This search looks for the biaxial strain in the (100) plane at which NbV2WO8 (Cmm2) reaches a maximum atomic spin moment of 1.06 μB, within 0.03 μB. I ran the calculations with PBEsol in VASP. Calculations can be carried out at -2.4, -1.2, 0, +1.2 and +2.4 % and at no other setting.

The first run, at 0 %, gave 1.42 μB. The value is above the target. To find the direction, I tried +1.2 %, which gave 1.53 μB. Wrong direction. The run at −2.4 %, on the other side, gave 1.07 μB. The result lies within the tolerance of the target, so no further runs are needed.